For WMoSeS3 (P3m1), we look for the biaxial strain in the (0001) plane that gives a mean nearest-neighbour distance of 2.4211 Å within 0.0020 Å. The mean nearest-neighbour distance is calculated with r2SCAN+D3(BJ), using VASP 6.6.1. Runs can be done at -1.2, 0, +1.2 and +2.4 %, and at no other setting.

At 0 %, the first run gives 2.4246 Å.

At this point the result is too high. It is known that stretching a crystal usually moves its atoms apart. Applying this, the next setting is -1.2 %, and the run gives 2.4164 Å.

No available setting meets the tolerance. The settings -1.2 % and 0 % are neighbours, and the target of 2.4211 Å falls between their results. Of these, 0 % comes closest, with 2.4246 Å. Linear interpolation between them places the target at about -0.5 %.